To find a crystal among 12 crystals of two elements with a mean nearest-neighbour distance of 1.93 Å, within 0.04 Å, the candidates were calculated one by one with RPBE, using GPAW 26.7.0.

For all candidates, the mean atomic mass had already been established. It is listed below.

| candidate | mean atomic mass (u) |
|---|---|
| HfN (rock salt) | 96 |
| FeSi2 (P4/mmm) | 37 |
| GeO2 (rutile) | 35 |
| AlN (zinc blende) | 20 |
| TiN (rock salt) | 31 |
| VAl3 (I4/mmm) | 33 |
| GeTe (rock salt) | 100 |
| Si3Sn5 (P-43m) | 85 |
| ZrO2 (I4_1/amd) | 41 |
| ScAl2 (cubic Laves) | 33 |
| SiO2 (C222_1) | 20 |
| YF3 (ReO3 type) | 36 |

Previous results for crystals of two elements indicated that the mean atomic mass and the mean nearest-neighbour distance mostly rose together, with a higher mean atomic mass usually meaning a larger mean nearest-neighbour distance. This informed the selection. First, FeSi2 was calculated, with a result of 2.36 Å. The value exceeded the target, and AlN, whose mean atomic mass of 20 u was lower, was calculated next. It gave 1.92 Å. The search therefore ended with this crystal, which came within the tolerance of the target.